The aim is to find which of 10 crystals of the Cu3Au type that contain gold has a longitudinal speed of sound of 3.394 km/s, within 0.030 km/s. The longitudinal speed of sound is calculated with EAM in LAMMPS, one candidate at a time. Earlier calculations provide the mean nearest-neighbour distances below for the candidates.

```
candidate,mean nearest-neighbour distance (Å)
Au3Pb,3.05
Ag3Au,2.88
Fe3Au,2.63
Cu3Au,2.65
Au3Pd,2.85
NiAu3,2.80
Co3Au,2.61
CuAu3,2.79
MgAu3,2.92
FeAu3,2.80
```

Earlier results for crystals of the Cu3Au type that contain gold show that those with a larger mean nearest-neighbour distance mostly have a lower longitudinal speed of sound, which guides the choice.

The search begins with Ag3Au, at 3.514 km/s.

The value is above the target. A candidate with a larger mean nearest-neighbour distance, MgAu3 at 2.92 Å, gives 3.392 km/s.

This crystal satisfies the target within tolerance and is the one sought.